Exercise: at which share of S replaced by Se does the maximum zone-centre vibration frequency of CdS (zinc blende) reach 254.12 cm⁻¹, within 5.00 cm⁻¹? We answer this with calculations using r2SCAN in VASP. A calculation is possible at 0, 25, 50, 75 and 100 %, but at no other setting.

The first run is at 100 %. It gives 180.32 cm⁻¹. Step 2. The value from the first run is too low. That run used an end setting, so all remaining settings lie on one side of it. We take 75 % next. The result is 254.71 cm⁻¹. This meets the target of 254.12 cm⁻¹ within the tolerance. The search took two runs. If we interpolate between the runs, the value 254.12 cm⁻¹ lies at about 75.2 %.